The task is to find the pressure that brings the mean nearest-neighbour distance of CO2 (P3_221) to 1.3848 Å, within 0.0006 Å. Each run is a calculation with PBEsol in VASP. Runs are possible only at the settings 0, 2.5, 5, 7.5 and 10 GPa.

The first run is at 0 GPa. It gives 1.3938 Å. Physics helps here: pressure usually brings the atoms closer together. The current value is too high. So we move to 5 GPa. Its result is 1.3876 Å. We draw a straight line through the last two results. It meets the target near 7.3 GPa. We run at 7.5 GPa, the closest setting, and get 1.3847 Å. The result agrees with the target 1.3848 Å within the tolerance. We stop after three runs.

Here are all the runs in a single table. The rows follow the sequence of the work.

```
pressure (GPa)  mean nearest-neighbour distance (Å)
0                                            1.3938
5                                            1.3876
7.5                                          1.3847
```